Among 16 crystals of space group Amm2, one with a mean nearest-neighbour distance of 2.133 Å, within 0.030 Å, is sought. Calculations with r2SCAN in VASP are run one candidate at a time. The candidates and their known mean atomic masses are listed below.

```
candidate    mean atomic mass (u)
MgCo3O4                     33.14
TaNbWP3                     91.77
KScPb2O6                    59.44
Hf3NbO8                     63.03
AlGaIn6Te8                 112.90
ZrNbAg2                     99.97
KHf2FeO6                    54.79
V6BC3                       35.25
CaSnO3                      41.36
TiGeO3                      33.70
BaSr3Zr2O8                  50.76
KYZr2O6                     40.64
Al2Ga2SbAs3                 67.49
Ta5NbC3N3                   89.64
CdAu2GeSe4                 111.86
Ga4Ag3                      86.07
```

Earlier results for crystals of space group Amm2 show a trend. Those with a higher mean atomic mass mostly have a larger mean nearest-neighbour distance. We use this to guide the choice.

1. We start with V6BC3, which gives 2.089 Å.
2. This is under the target. Next is KYZr2O6, with a higher mean atomic mass of 40.64 u. The result is 2.145 Å.

This is the crystal we were looking for. No more candidates are needed.